Which of 12 films with (100) faces has an ionisation energy of 4.986 eV, within 0.200 eV? Candidates are calculated one after another with HSE06@PBE, run in GPAW. Prior to these calculations, all structures had been relaxed with PBEsol. Known band gap of the candidates, from previous calculations:

```
candidate        crystal structure                    film  band gap (eV)
HfSiO4(100)                 P4/nbm                   7.5 Å           5.96
MgSiO3(100)                   C2/m                  12.3 Å           6.48
Hf2SO3(100)                      –  10 Å, S at the surface           2.63
Ga3AsP2(100)                Cmc2_1                   5.8 Å           1.64
Zn2CdSeS2(100)                Imm2                   7.9 Å           2.90
NaZnAs(100)                 P4/nmm                  10.3 Å           0.82
GeO2(100)                 P4_2/mnm                   8.8 Å           3.87
YAlO3(100)                    Pnma                   5.3 Å           4.85
Al3In2P5(100)                 Imm2                   8.0 Å           2.12
ZnSiN2(100)                 Pna2_1                   5.2 Å           3.63
SiGe(100)                     Imm2         3.9 Å, H-capped           2.86
Al3In2AsP4(100)               Imm2                   8.0 Å           2.05
```

Among films with (100) faces, a larger band gap has mostly gone with a higher ionisation energy in earlier results. The choice is guided by this.

First candidate: Zn2CdSeS2(100). Result: 6.537 eV.

Above target, so the next candidate has a smaller band gap: NaZnAs(100) at 0.82 eV, giving 4.102 eV.

A straight line through the last two results puts the target at a band gap of about 1.58 eV. Of those left, Ga3AsP2(100) comes nearest (1.64 eV) and gives 5.926 eV.

Between 0.82 eV and 1.64 eV is where the band gap of the wanted crystal is expected to lie, according to the results obtained and the rule followed. No untried candidate is found there, so the search is ended without a match. Of the crystals computed, NaZnAs(100) came closest, at 4.102 eV. In total, three runs were made.